Target: density of states near the Fermi level of 0.500 states/eV per atom (tolerance 0.020 states/eV per atom). Candidates: 10 crystals that contain iron. Method: PBEsol, GPAW, one candidate per run.

The mean nearest-neighbour distance of each candidate is known from earlier calculations:

| candidate | structure | mean nearest-neighbour distance (Å) |
|---|---|---|
| BeFeNiSi | F-43m | 2.32 |
| FeNiPt2 | P4/mmm | 2.64 |
| Fe2CoGe | F-43m | 2.45 |
| GaFe2Au | Heusler | 2.60 |
| Fe4Te3S | Pmm2 | 2.34 |
| GaFe2Au | P4/mmm | 2.61 |
| FePd2Pt | Pmmm | 2.67 |
| AlFe2Mo | Heusler | 2.51 |
| FeCu7 | Fm-3m | 2.54 |
| Fe2CoNi | I4/mmm | 2.47 |

Earlier results for crystals that contain iron show that those with a larger mean nearest-neighbour distance mostly have a higher density of states near the Fermi level. This guides the choice of candidates.

First calculated: FeCu7, with a density of states near the Fermi level of 0.895 states/eV per atom. Above target. A candidate with a smaller mean nearest-neighbour distance is taken: BeFeNiSi, mean nearest-neighbour distance = 2.32 Å, giving 0.492 states/eV per atom. This is the crystal being searched for, and the search ends.